We want to find the biaxial strain in the (0001) plane at which Y2C (R-3m) has a basal-plane product of resistivity and mean free path of 15.21 ×10⁻¹⁶ Ω m², allowing 0.09 ×10⁻¹⁶ Ω m² either way. Each run is a calculation with PBEsol in the unnamed code. Runs are available at 0, +1.5, +3 and +4.5 % and at no other settings.

To begin, we try 0 %. The result is 14.60 ×10⁻¹⁶ Ω m². The value from the first run, made at the end of the range, is too low. The remaining settings all lie on one side, so +1.5 % comes next. It yields 14.81 ×10⁻¹⁶ Ω m². Drawing a straight line through the last two results, we expect the target near +4.4 %. We run at +4.5 %, the closest setting we can use, and get 15.46 ×10⁻¹⁶ Ω m². A linear estimate from the last two runs points to about +3.3 %. The nearest setting available is +3 %, and there the result is 15.02 ×10⁻¹⁶ Ω m². No setting reaches the target within the tolerance. The target of 15.21 ×10⁻¹⁶ Ω m² lies between the results for the neighbouring settings +3 % and +4.5 %, but neither result is close enough. The closest is +3 %, with 15.02 ×10⁻¹⁶ Ω m². A straight line between the two results reaches the target at about +3.6 %.

To close this part, the following table gathers all the runs in the order they were carried out.

| strain (%) | basal-plane product of resistivity and mean free path (×10⁻¹⁶ Ω m²) |
|---|---|
| 0 | 14.60 |
| 1.5 | 14.81 |
| 4.5 | 15.46 |
| 3 | 15.02 |